**Solving for the thickness of a film with (111) faces at which W (bcc) reaches a target density of states near the Fermi level**

The target is a density of states near the Fermi level of 0.86 states/eV per atom for W (bcc), within 0.07 states/eV per atom. The setting to vary is the thickness of a film with (111) faces. Each run uses LDA (VWN) in FLEUR. A separate relaxation with PBEsol gave the crystal structures. Only the following settings can be computed: 3.6, 7.3, 10.9 and 14.6 Å.

We start at 14.6 Å. The result is 0.45 states/eV per atom.

An extreme setting was tried first. The value there is too low. Only one direction is left open. Setting 7.3 Å is run next. It yields 0.87 states/eV per atom.

This matches the target of 0.86 states/eV per atom within the tolerance. The search ends after two runs.